This section follows a search for the biaxial strain in the (0001) plane that gives Zr2InC (P6_3/mmc) a volume per atom of 18.73 Å³, within 0.04 Å³, the volume per atom being calculated with PET-MAD-S 1.6 in UPET. It should be kept in mind that the available settings are restricted to -1, 0, +1 and +2 %, and no calculation can be performed between or beyond them.

At 0 %, the starting point, the result is 18.49 Å³. It is known that stretching a crystal usually gives it more volume. With the current value too low, this fixes the side on which the search must continue, and the run with +2 % returned 19.05 Å³.

The last two runs, joined by a straight line, suggest that the target is reached at about +0.9 %. We therefore take +1 %, the nearest setting, and obtain 18.76 Å³. With this value inside the tolerance, the search comes to an end.

All of these calculations are gathered in the table that follows, in the order in which they were performed.

| strain (%) | volume per atom (Å³) |
|---|---|
| 0 | 18.49 |
| 2 | 19.05 |
| 1 | 18.76 |